Finding the biaxial strain in the (001) plane that gives ZnSnAsP (I2_12_12_1) a desired mean nearest-neighbour distance

The question addressed here is at which biaxial strain in the (001) plane the mean nearest-neighbour distance of ZnSnAsP (I2_12_12_1) reaches 2.4635 Å, within 0.0020 Å, and it is answered by PET-MAD-S 1.6 calculations in UPET 0.3.1. Calculations are available only at -2, -1, 0, +1 and +2 %, so the answer can be given only in terms of these settings.

The first setting tried is 0 %, which gives 2.4446 Å. The present value is too low. Given that stretching a crystal usually moves its atoms apart, the appropriate step is towards +2 %, and the run at that setting returned 2.4637 Å. This lies within the tolerance of the target, and the search therefore ends here.